This section looks for the share of Co replaced by Ni that gives ZrHfCo4Si4 (Cmmm) a lattice parameter b of 9.639 Å, within 0.010 Å. All runs use MACE-MPA-0 in MACE 0.3.16. Calculations are available only at 0, 25, 50, 75 and 100 %.

The first run is at 0 %. It gives 9.567 Å. The first run used an extreme setting. Its value was too low. Only settings on one side remain. The next run uses 25 %. It gives 9.641 Å. This is within the tolerance. The search ends here.